# Which of the crystals that contain barium has the wanted Debye temperature?

This search goes through 10 crystals that contain barium, calculating one Debye temperature at a time with CHGNet 0.3.0 in the chgnet package, until one comes within 7.00 K of 330.72 K. We start from the mean nearest-neighbour distance of each candidate, which earlier calculations have already provided:

| candidate | structure | mean nearest-neighbour distance (Å) |
|---|---|---|
| BaSnSO2 | P4/mmm | 2.39 |
| Ba2TaRuO6 | Fm-3m | 2.20 |
| Ba2Fe2H2Se2O | I4/mmm | 2.49 |
| BaMoO3 | cubic perovskite | 2.25 |
| Ba2VBiO6 | P4/mmm | 2.19 |
| Ba3PbO | Pm-3m | 3.01 |
| BaRuO3 | cubic perovskite | 2.20 |
| BaNbO3 | cubic perovskite | 2.25 |
| Ba2Fe2Se2OF2 | I4/mmm | 2.51 |
| BaIrO3 | cubic perovskite | 2.21 |

The choice of candidate is guided by earlier results for crystals that contain barium, in which a larger mean nearest-neighbour distance mostly came with a lower Debye temperature.

1. For Ba2Fe2Se2OF2, the first candidate, the calculated Debye temperature is 217.18 K.
2. Too low. The next choice is Ba2VBiO6, with a smaller mean nearest-neighbour distance of 2.19 Å, and it yields 364.72 K.
3. Since the result is above the target, we look for a larger mean nearest-neighbour distance. BaMoO3, at 2.25 Å, gives 251.79 K.
4. Drawing a straight line through the previous two points, the target should be near a mean nearest-neighbour distance of 2.21 Å. The nearest remaining candidate is BaIrO3, at 2.21 Å, which gives 283.21 K.
5. The value falls short of the target, so we go to a smaller mean nearest-neighbour distance. For Ba2TaRuO6 (mean nearest-neighbour distance 2.20 Å), the result is 326.36 K.

This result meets the tolerance, so this crystal is the one we wanted.